The question is which strain along [001] under uniaxial stress brings the volume per atom of TiIrO4 (Cmmm) to 10.476 Å³, within 0.007 Å³. Calculations with PBEsol in the unnamed code answer it. The set of possible settings is limited to -2, -1, 0, +1 and +2 %.

Starting at 0 % yields 10.511 Å³. So far the result is too high. Since stretching a crystal usually gives it more volume, the next setting is -2 %. It gave 10.446 Å³. A straight line through the last two results points to roughly -1.1 %. The next run uses -1 %, the nearest setting. It yields 10.478 Å³. This run, at -1 %, hits the target with 10.478 Å³.